For Ba3Al2Si2 (Immm), which biaxial strain in the (010) plane gives a density of 4.047 g/cm³, within 0.007 g/cm³? Each run is a PET-OMAD-S calculation in UPET 0.3.1. Only the following settings are available: 0, +1, +2 and +3 %.

The first run is at +2 %. It gives 3.999 g/cm³. Because stretching a crystal usually lowers its density and the current value is too low, the next setting to try is 0 %. This yields 4.099 g/cm³. The last two runs define a straight line. It hits the target near +1.0 %. The run at +1 %, the nearest setting, gives 4.049 g/cm³. The tolerance is met. The search stops here.